We search 13 crystals of space group Cmcm for one with a volume per atom of 18.402 Å³, allowing 0.900 Å³ either way. Each candidate is calculated on its own, with PBE in Quantum ESPRESSO 7.5. Here is the mean atomic mass of each candidate, which is already known:

| candidate | mean atomic mass (u) |
|---|---|
| SrCuBiO3 | 68 |
| SrRuO3 | 47 |
| KFe2Se3 | 65 |
| CaGa | 55 |
| SrCuO2 | 46 |
| NbB | 52 |
| CsAgCl2 | 78 |
| ScZr3N | 67 |
| Ag | 108 |
| NaNbO3 | 33 |
| Au2PbSb2 | 169 |
| ZrSiH3 | 24 |
| CrB | 31 |

For crystals of space group Cmcm, a higher mean atomic mass mostly goes with a larger volume per atom, as earlier results show. That helps us decide which candidate to try. We start with Au2PbSb2. Its volume per atom comes out as 32.086 Å³. We are above the target, which points to a lower mean atomic mass. The next candidate is Ag, with a mean atomic mass of 108 u, and it gives 18.765 Å³. That is the crystal we wanted. The search ends here.